The search covers 9 crystals of space group Pm. Goal: a band gap of 4.49 eV, within 0.10 eV. Each candidate is run separately with HSE03 in VASP. These calculations used structures already relaxed with PBEsol.

Each candidate comes with a known mean atomic mass, as follows:

| candidate | mean atomic mass (u) |
|---|---|
| Si3Ge3N8 | 29.59 |
| Si2GeSn3N8 | 42.64 |
| Hf3Si2GeN8 | 55.45 |
| Zr2HfTiO8 | 44.73 |
| Zn2Cd2Te2SeS | 90.23 |
| Zn2Cd4Se3S3 | 76.12 |
| HfSi4GeN8 | 33.97 |
| HfSi2GeSn2N8 | 46.91 |
| MgSc2Ga2CdO8 | 35.29 |

For crystals of space group Pm, a higher mean atomic mass has mostly come with a smaller band gap in earlier results, and the choice uses this.

Starting with Hf3Si2GeN8 gives 3.08 eV. Below target, so HfSi4GeN8 is chosen for its lower mean atomic mass of 33.97 u. It yields 3.90 eV. Too low. A crystal with a lower mean atomic mass comes next: Si3Ge3N8, at 29.59 u. It gives 4.46 eV. That matches 4.49 eV within the tolerance, so this is the crystal.